Finding the pressure at which BaTiO3 (R3m) has a given shortest interatomic distance

The task is to find the pressure at which BaTiO3 (R3m) has a shortest interatomic distance of 1.919 Å. A deviation of 0.004 Å is allowed. Each run is a calculation with PBEsol, done in the unnamed plane-wave code. The runs can be done at -2, -1, 0, 0.3, 1.5, 3, 5, 7.5 and 10 GPa. No other settings are possible.

We start at 0 GPa. The result is 1.882 Å. Too low. With one point we cannot tell which way to move. So we try 0.3 GPa. The result is 1.883 Å. A linear estimate from the last two runs gives about 11.10 GPa. The nearest available setting is 10 GPa. There we get 1.946 Å. Draw a straight line through the last two results. It meets the target near 5.84 GPa. We run at 5 GPa, the closest setting. The result is 1.903 Å. A straight line through the last two runs reaches the target at about 6.86 GPa. The nearest setting available is 7.5 GPa. It gives 1.918 Å. This meets the target of 1.919 Å within the tolerance. The search took five runs.

The next table sums up every run described above. The order is the order of the runs.

| pressure (GPa) | shortest distance (Å) |
|---|---|
| 0 | 1.882 |
| 0.3 | 1.883 |
| 10 | 1.946 |
| 5 | 1.903 |
| 7.5 | 1.918 |